# Target change in volume per atom of BAs (zinc blende): scan over pressure

The change in volume per atom of BAs (zinc blende) was to be brought to -4.6 %, within 0.2 %, by choice of the pressure. The runs used PBEsol in GPAW. Only the settings 2.5, 5, 7.5 and 10 GPa were available for the runs.

The first run, at 2.5 GPa, gave -1.7 %. After the first run at an extreme setting gave a value that was too high, the search was limited to settings on one side. The result for 7.5 GPa was -4.7 %. This was close enough to -4.6 %, and the search was closed after two runs. Interpolating between the runs gave about 7.33 GPa for exactly -4.6 %.